We searched 10 films with (010) faces for one with an electron affinity of 3.161 eV, within 0.060 eV. Each candidate was calculated in turn with PBEsol in Quantum ESPRESSO.

We list below the band gap of each candidate. The values come from earlier calculations.

```
candidate         crystal structure             film  band gap (eV)
Zn3CdO4(010)                     Cm            8.3 Å            1.0
Na3PN2O6(010)                  Imm2            5.2 Å            2.4
Zn2Cd2TeSe3(010)                 Cm            6.3 Å            1.8
Pb4Te2SeS(010)                 C2/m            8.8 Å            1.0
AlGa2InP4(010)                   Cm            3.9 Å            1.9
Si4GeSn(010)                     Cm  6.0 Å, H-capped            1.4
Li3AlGa2O6(010)                C2/m            4.3 Å            2.1
AlGa2InS6(010)                   Cm            3.7 Å            1.4
Li5AlO4(010)                   Pmmn           12.8 Å            3.3
ZnCd3Te4(010)                    Cm            4.5 Å            2.4
```

Among films with (010) faces, a larger band gap mostly goes with a smaller electron affinity, according to earlier results. This trend guided the search.

1. The first candidate is Li3AlGa2O6(010). Its electron affinity is 3.290 eV.
2. The value is too high. The next candidate, ZnCd3Te4(010), has a larger band gap of 2.4 eV and gives 3.184 eV.

The result is within the tolerance, so the search ends with this crystal after two runs.